Runs with PET-OMAD-S in UPET 0.3.1 are made on 14 crystals of space group R3m that contain nitrogen, one candidate at a time, to find one with a bulk modulus of 193 GPa to within 5 GPa. The formation energy of each candidate is known from earlier calculations:

| candidate | formation energy (eV/atom) |
|---|---|
| AlGa3P3N | -0.402 |
| GaBN2 | -0.593 |
| Y2ScGaN4 | -1.432 |
| In5As2P2N | -0.039 |
| ScAlN2 | -1.502 |
| In5As3N2 | 0.093 |
| YSc2Al2N5 | -1.633 |
| Ga2In5N7 | -0.122 |
| Ga5As2P2N | -0.231 |
| Al5As2P2N | -0.466 |
| Sc4In3N7 | -1.109 |
| YSc2AlN4 | -1.754 |
| ScInN2 | -0.867 |
| CaTiPN | -1.235 |

For crystals of space group R3m that contain nitrogen, earlier data show a lower bulk modulus mostly accompanying a higher formation energy. That trend informs which candidate comes next.

1. First up is ScAlN2, which gives 163 GPa.
2. Since that is too low, YSc2AlN4 is run next for its lower formation energy (-1.754 eV/atom). It gives 196 GPa.

This crystal is the one sought, and the search ends.